Solving for the pressure at which CaMg2HgO4 (R3m) reaches a target minimum direct gap

At which pressure does the minimum direct gap of CaMg2HgO4 (R3m) come to 1.57 eV, within 0.02 eV? We answer this with PBE+D3(BJ) calculations in the unnamed code. The search is limited to the settings 0, 5, 10, 15 and 20 GPa.

First run: at 0 GPa, the value is 1.46 eV.

An extreme setting was tried first. The value there is too low. Only one direction is left open. Setting 5 GPa is run next. It yields 1.57 eV.

This is within the tolerance. The search ends.